Finding the biaxial strain in the (0001) plane that gives AlBAs2 (R3m) a chosen minimum direct gap

At what biaxial strain in the (0001) plane does the minimum direct gap of AlBAs2 (R3m) reach 0.82 eV, within 0.01 eV? Calculations with GLLB-SC in GPAW 26.7.0 answer this. All crystal structures had been relaxed with PBEsol before these calculations. Runs are possible only at -0.8, 0, +0.8 and +1.6 %.

The first run, at 0 %, gives 0.91 eV. The result lies above the target. Which way to move is not yet clear, so a second run follows at +1.6 %. It gives 0.73 eV. A straight line through the last two results points to +0.80 %. The nearest setting we can use is +0.8 %. It gives 0.82 eV. The target is 0.82 eV, and this result lies within the tolerance. We stop here.